Which of 12 tungsten-doped crystals that contain nitrogen has a change in volume per atom of -0.62 %, within 0.04 %? To answer this, the candidates are calculated one at a time with r2SCAN in VASP.

For each candidate, the distance to the site's neighbours is already known from earlier calculations. The following table gives these values.

```
candidate  crystal structure                     defect  mean distance to neighbours (Å)
Zr2Hf3N5                R-3m  W-doped, cell of 30 atoms                            2.282
TaNb2CN2                P3m1  W-doped, cell of 24 atoms                            2.188
NbCrN                 P4/nmm  W-doped, cell of 24 atoms                            2.162
VRuCN                   P3m1  W-doped, cell of 32 atoms                            2.084
Hf4CN                   Cmmm  W-doped, cell of 24 atoms                            2.165
HfTi2N3                P-3m1  W-doped, cell of 24 atoms                            2.221
TaNbCN                  R-3m  W-doped, cell of 32 atoms                            2.216
Zr4Ru2N                Fd-3m  W-doped, cell of 28 atoms                            2.607
ZrHfCN                   R3m  W-doped, cell of 28 atoms                            2.292
Zr2NbC2N               P-3m1  W-doped, cell of 24 atoms                            2.248
Hf3TiN4                 Pmmm  W-doped, cell of 32 atoms                            2.250
Ti2NbN3               I4/mmm  W-doped, cell of 30 atoms                            2.151
```

Earlier work on tungsten-doped crystals that contain nitrogen gives a rule. A larger distance to the site's neighbours mostly means a smaller change in volume per atom. The search follows this rule. First, W-doped Zr4Ru2N is calculated. The result is -0.92 %. Since this is too low, W-doped ZrHfCN is chosen next. Its distance to the site's neighbours, 2.292 Å, is smaller. It gives -1.43 %. The result for W-doped ZrHfCN moved away from the target. This goes against the rule of thumb. So the distance to the site's neighbours is not all that counts. The search goes on. Since the value is too low, we move to a smaller distance to the site's neighbours. The candidate is W-doped NbCrN (2.162 Å), which gives -0.60 %. This crystal fits. Three runs were made in all.